**Screening of crystals of space group P3m1 by minimum optical phonon frequency**

One candidate at a time, PBEsol calculations in VASP are used to find which of 16 crystals of space group P3m1 reaches a minimum optical phonon frequency of 54 cm⁻¹, to within 5 cm⁻¹. The mean atomic mass, already known, is listed for each candidate:

```
candidate   mean atomic mass (u)
AlGaCO                     31.18
GaAsN2                     43.16
Al5InP6                    36.30
MgZn2BeTe4                 84.31
BeSnPbSe3                  95.31
Al3GaSb4                   79.71
Al5NiCuPt2                 71.92
MgZnTeSe                   74.06
MgCd2O3                    49.52
ZnCd2SeS2                  72.22
ScGaInN3                   45.25
TiMo3CN3                   48.72
Hg3Te2Se                  155.99
Si2PbC3                    49.90
MgSiSbN                    47.04
HfSi5C6                    32.58
```

Previous results show that, for crystals of space group P3m1, the mean atomic masses and minimum optical phonon frequencies mostly move in opposite directions: a higher mean atomic mass goes with a lower minimum optical phonon frequency. The choice was made accordingly.

MgSiSbN is calculated first: 107 cm⁻¹.

Too high. Next is Al3GaSb4, whose mean atomic mass is higher (79.71 u). Result: 38 cm⁻¹.

By the linear estimate, the mean atomic mass should be about 72.13 u. Nearest among the remaining crystals: ZnCd2SeS2, 72.22 u, giving 34 cm⁻¹.

The result for ZnCd2SeS2 moved away from the target, against the rule of thumb. The mean atomic mass is therefore not all that counts. The search is continued. To raise the value, Si2PbC3 is calculated (mean atomic mass 49.90 u, lower): 103 cm⁻¹.

Linear estimate: mean atomic mass about 65.75 u. The closest remaining candidate is Al5NiCuPt2, at 71.92 u. Result: 57 cm⁻¹.

This matches the target within the tolerance, and the search ends with this crystal.